# A search over the strain along [100] under uniaxial stress for a wanted density of TaNbN2 (Amm2)

The question here is which strain along [100] under uniaxial stress gives TaNbN2 (Amm2) a density of 11.61 g/cm³, to within 0.01 g/cm³. Calculations with MACE-MPA-0, run in MACE, are used to answer it. Calculations are available only at the following settings: -1, -0.5, 0, +0.5 and +1 %.

At 0 %, the starting point, the calculation gives 11.55 g/cm³.
Because stretching a crystal usually lowers its density, a result that is too low tells us which side to search next. The protocol takes −1 % and obtains 11.61 g/cm³.
At −1 %, with 11.61 g/cm³, the target is met, after two runs in total.